### Finding the biaxial strain in the (10-10) plane at which WC (WC type) reaches a given volume per atom

Search for the biaxial strain in the (10-10) plane that brings the volume per atom of WC (WC type) to 10.52 Å³, within 0.02 Å³, using r2SCAN calculations in the unnamed code. Only 0, +0.75, +1.5 and +2.25 % can be run, and nothing else is available.

Began at +2.25 % and got 10.76 Å³. As the value is too high and stretching a crystal usually gives it more volume, the search moves to +0.75 %. This gives 10.53 Å³. That meets the target of 10.52 Å³ within tolerance. No further runs needed.